Which of 12 crystals of space group R3m that contain platinum reaches a transverse speed of sound of 2.13 km/s, within 0.02 km/s? We answer by computing candidates in turn with EAM in LAMMPS. Known values of the volume per atom, from earlier calculations, are listed for each candidate in the table.

| candidate | volume per atom (Å³) |
|---|---|
| Co3Ni3Pt | 11.548 |
| Co2Cu2Pt | 12.089 |
| Fe2NiPt | 12.084 |
| CoNi2Pt | 11.911 |
| Co2NiPt | 12.000 |
| CoCuPt2 | 13.230 |
| AlCu3Pt | 13.152 |
| AlCoPt2 | 14.252 |
| Ni2PdPt | 12.989 |
| NiCu2Pt | 12.192 |
| Ni4PdPt2 | 12.809 |
| Cu2AgPt | 13.851 |

Earlier results for crystals of space group R3m that contain platinum show that a larger volume per atom mostly goes with a lower transverse speed of sound. This trend guides the choice of candidates.

Our first candidate, Cu2AgPt, yields 1.77 km/s. The value lies below the target, so we move to a smaller volume per atom. NiCu2Pt has 12.192 Å³ and gives 1.92 km/s. This falls short of the target. The next candidate has a smaller volume per atom. We choose Co3Ni3Pt, with 11.548 Å³, which yields 2.37 km/s. A straight line through the last two results puts the target at a volume per atom of about 11.891 Å³. Among the remaining candidates, CoNi2Pt comes nearest, at 11.911 Å³. It gives 2.17 km/s. By a linear estimate, the target corresponds to a volume per atom of about 11.984 Å³. Co2NiPt, at 12.000 Å³, is the nearest remaining choice. It yields 2.12 km/s. It matches 2.13 km/s within the tolerance. The search ends after five runs.